The task is to find which of 13 crystals of space group Pnma that contain sulfur has a band gap of 0.718 eV, within 0.040 eV. The band gap is calculated for one candidate at a time, with PBE+D3(BJ) in VASP 6.6.1.

The mean nearest-neighbour distance of each candidate is known from earlier calculations. The table lists these values.

| candidate | mean nearest-neighbour distance (Å) |
|---|---|
| SbSCl | 2.613 |
| P2S3 | 2.149 |
| AsSI | 2.508 |
| As2S3 | 2.316 |
| Bi2S3 | 2.689 |
| SbSI | 2.711 |
| BiSbS3 | 2.604 |
| CuBiS2 | 2.362 |
| CuPS2 | 2.166 |
| BiSI | 2.821 |
| IrS2 | 2.324 |
| Sb2SeS2 | 2.575 |
| SbSBr | 2.656 |

For crystals of space group Pnma that contain sulfur, earlier results link mean nearest-neighbour distance and band gap. A higher value of one mostly comes with a higher value of the other. The choice of candidates follows this.

The first run is for AsSI. It gives 1.256 eV.

The target is lower than this. A smaller mean nearest-neighbour distance is needed. As2S3, with 2.316 Å, yields 1.105 eV.

Too high a value calls for a smaller mean nearest-neighbour distance. The next candidate is P2S3, at 2.149 Å. The result is 0.702 eV.

The tolerance is met. The search ends after three runs.